Search among crystals of four elements for a specified minimum direct gap

The question is which of 9 crystals of four elements has a minimum direct gap of 2.475 eV, within 0.200 eV. Candidates were calculated one after another with r2SCAN using the unnamed code.

Values of the formation energy, obtained in earlier calculations, are available for all candidates and are listed below.

<table>
<tr><th>candidate</th><th>structure</th><th>formation energy (eV/atom)</th></tr>
<tr><td>Al3Ga2InSb6</td><td>P3m1</td><td>-0.2287</td></tr>
<tr><td>LaLuGa2O6</td><td>I-42m</td><td>-2.8847</td></tr>
<tr><td>CaCdGeP2</td><td>P6_3mc</td><td>-0.5206</td></tr>
<tr><td>ScAlCu2O4</td><td>P-3m1</td><td>-2.3681</td></tr>
<tr><td>AlGaInSb3</td><td>Imm2</td><td>-0.2334</td></tr>
<tr><td>Mg2Zn2TeS3</td><td>P3m1</td><td>-1.0899</td></tr>
<tr><td>ZnAlSbSe</td><td>R3m</td><td>-0.5277</td></tr>
<tr><td>AlGa2InSb4</td><td>P3m1</td><td>-0.2133</td></tr>
<tr><td>LaScAl2O6</td><td>R32</td><td>-3.4910</td></tr>
</table>

For crystals of four elements, earlier results indicate that the minimum direct gap is mostly smaller where the formation energy is higher. This was taken into account when the candidates were chosen. A value of 0.296 eV was obtained for the first candidate, Al3Ga2InSb6. Too low a result led to the choice of a crystal with a lower formation energy, namely ScAlCu2O4 (-2.3681 eV/atom), which yielded 2.454 eV. The result matches the target of 2.475 eV, and the search among the crystals was ended.